**Adjusting biaxial strain in the (001) plane to reach a given volume per atom in Rh (fcc)**

The biaxial strain in the (001) plane that brings the volume per atom of Rh (fcc) to 13.63 Å³ ± 0.02 Å³ is sought, using PBEsol in the unnamed code. Runs are possible only at -1.6, -0.8, 0, +0.8 and +1.6 %.

Starting at -0.8 % gives 13.38 Å³. The value is too low. Since stretching a crystal usually gives it more volume, the next run uses +0.8 %, which gives 13.62 Å³. With this result inside the tolerance, the search ends. It took two runs.